Searching crystals of space group I4_1/amd that contain sulfur for a target mean nearest-neighbour distance

The search covers 10 crystals of space group I4_1/amd that contain sulfur. The goal is a mean nearest-neighbour distance of 2.81 Å, within 0.02 Å. One by one, candidates get a PET-OMat-S calculation in UPET. For each candidate, the table shows its known mean atomic mass.

| candidate | mean atomic mass (u) |
|---|---|
| AgBiS2 | 95 |
| ZrSiS4 | 41 |
| SrAg2S2 | 73 |
| AgSbS2 | 73 |
| TiSiS4 | 34 |
| HfSiS4 | 56 |
| LuAgS2 | 87 |
| CaFe2S4 | 40 |
| CaTi2S4 | 38 |
| NaBiS2 | 74 |

Among crystals of space group I4_1/amd that contain sulfur, a higher mean atomic mass mostly goes with a larger mean nearest-neighbour distance, according to earlier results. The search uses this to pick the next candidate.

CaTi2S4 comes first. It gives 2.48 Å. Too low. AgSbS2 has a higher mean atomic mass, namely 73 u, so it comes next. It gives 2.75 Å. Draw a straight line through the last two points. It reaches the target at a mean atomic mass of roughly 81 u. LuAgS2, at 87 u, is the closest match left. It gives 2.69 Å. The rule of thumb fails for LuAgS2. Its result lies further off. Clearly the mean atomic mass is not the only factor, so the search goes on. To bring the value up, we need a higher mean atomic mass. AgBiS2 has 95 u and gives 2.82 Å. This crystal is the one that was sought, and the search stops.